We search 10 crystals of space group P-1 for a band gap of 0.55 eV, within 0.10 eV. One candidate is calculated at a time, with PBEsol in VASP. The mean atomic mass is already known for each candidate:

| candidate | mean atomic mass (u) |
|---|---|
| TiTa2NbO8 | 53 |
| WSe3 | 105 |
| VW2MoSi8 | 62 |
| Hf2N2O | 80 |
| Si2GeSnO8 | 31 |
| ZrGe2SnO8 | 40 |
| Li4SnO4 | 23 |
| MnP4 | 36 |
| Hf2NbVN4 | 70 |
| VCdBiO6 | 52 |

In earlier results for crystals of space group P-1, the mean atomic mass and the band gap mostly move in opposite directions. A higher mean atomic mass points to a smaller band gap. This guides the search.

First candidate: TiTa2NbO8. Result: 0.00 eV. Too low. We pick a candidate with a lower mean atomic mass, ZrGe2SnO8 (40 u). The result is 2.56 eV. A straight line through the last two results points to a mean atomic mass of about 50 u. So VCdBiO6, with 52 u, is next. This gives 0.79 eV. The search ends without a match. Based on the results so far and the search rule, the wanted crystal should have a mean atomic mass between 52 u and 53 u. No untried candidate has a mean atomic mass in that range. The closest result was for VCdBiO6, with 0.79 eV.